Identifying a crystal with a specified bulk modulus among crystals that contain boron

We looked for a bulk modulus of 135 GPa, within 7 GPa, among 9 crystals that contain boron. One candidate at a time was calculated with PET-OMAD-S in UPET 0.3.1. Earlier calculations provide the formation energy for every candidate. These values are given in the following table.

| candidate | formation energy (eV/atom) |
|---|---|
| B3PN2 (I-4m2) | -0.6302 |
| GaCuBTe4 (I-4) | 0.0153 |
| SrB6 (Pm-3m) | -0.4455 |
| TaNb2B6 (R-3m) | -0.7674 |
| HfB2 (P6/mmm) | -1.0472 |
| Ti3AlB (Pm-3m) | -0.3992 |
| AlB2SbP2 (I-4m2) | -0.0375 |
| TaMo2B6 (R-3m) | -0.4637 |
| AlBSbP (R3m) | -0.0886 |

Earlier results for crystals that contain boron show that those with a higher formation energy mostly have a lower bulk modulus. This trend guides the choice of candidates.

For the first candidate, HfB2, the bulk modulus came out as 226 GPa. With the result above the target, we turned to TaNb2B6, whose formation energy of -0.7674 eV/atom is higher. It yielded 258 GPa. Contrary to the rule of thumb, TaNb2B6 moved the result away from the target. Factors other than the formation energy must also play a part. To lower the result, the next candidate needed a higher formation energy. SrB6, with -0.4455 eV/atom, gave 132 GPa. It is therefore the crystal that was looked for. The search required three runs.